# Bulk modulus among crystals that contain carbon

Which of 10 crystals that contain carbon has a bulk modulus of 81 GPa, within 8 GPa? The bulk modulus is calculated with r2SCAN in the unnamed plane-wave code, one candidate at a time.

The table below lists the volume per atom of each candidate from earlier calculations.

| candidate | volume per atom (Å³) |
|---|---|
| MgTiCo6C2 (P4/mmm) | 10.35 |
| Zr4CN3 (Pm-3m) | 12.30 |
| WC (WC type) | 10.41 |
| Ge7C (Pmn2_1) | 19.86 |
| CrMoC2 (P4/mmm) | 9.78 |
| GeSn4C3 (P-4m2) | 18.76 |
| ZrC (zinc blende) | 16.47 |
| TiTaNb2C4 (P4/mmm) | 10.96 |
| TiNbC2 (P4/mmm) | 10.73 |
| NbVC2 (P-6m2) | 11.95 |

The choice is guided by earlier results for crystals that contain carbon, in which a larger volume per atom mostly coincides with a lower bulk modulus. A first calculation for MgTiCo6C2 gives 236 GPa. This is too high, so a crystal with a larger volume per atom is next: ZrC, with a volume per atom of 16.47 Å³. It gives 152 GPa. Being above the target, this calls for a larger volume per atom. GeSn4C3, at 18.76 Å³, gives 104 GPa. From a straight line through the two latest results, the target corresponds to a volume per atom of roughly 19.86 Å³. Among the remaining crystals, Ge7C (19.86 Å³) is closest. Its result is 82 GPa. The crystal matches the target value 81 GPa within the tolerance, which ends the search.